Our aim is a crystal with a minimum direct gap of 2.5 eV, within 0.2 eV, among 10 crystals that contain gallium. We calculate candidates one after the other with PBE in CP2K. All structures have already been relaxed with LDA, and we use them as they are.

The table below lists the mean atomic mass of each candidate, which is already known.

```
candidate          mean atomic mass (u)
Lu2ScGaO6 (P-6m2)                 56.06
YGaBiN3 (P3m1)                    68.27
Sc3GaO6 (R3)                      30.06
Al2Ga3InN6 (Cm)                   38.50
GaInS3 (Cm)                       56.14
RbGaF4 (I-4m2)                    38.53
GaIn2AsP2 (Imm2)                  72.71
Ga2InAs3 (Imm2)                   79.84
Al3GaO6 (R3)                      24.67
Sc5GaN6 (P-62m)                   31.55
```

For crystals that contain gallium, earlier results show that the minimum direct gap mostly falls as the mean atomic mass rises, with a higher mean atomic mass giving a smaller minimum direct gap. This steers the search.

First we calculate Sc5GaN6 and obtain 0.8 eV. The result is too low, so we move to a crystal with a lower mean atomic mass: Al3GaO6, with 24.67 u. It gives 5.2 eV. The linear estimate through the last two points is a mean atomic mass of 28.89 u. The nearest candidate still open is Sc3GaO6, with 30.06 u. The result is 4.5 eV. With three runs complete, we find no crystal that meets the goal of 2.5 eV. The data and the guiding rule call for a mean atomic mass from 30.06 u to 31.55 u, and no untried candidate lies in that window. The closest we get is 0.8 eV, for Sc5GaN6.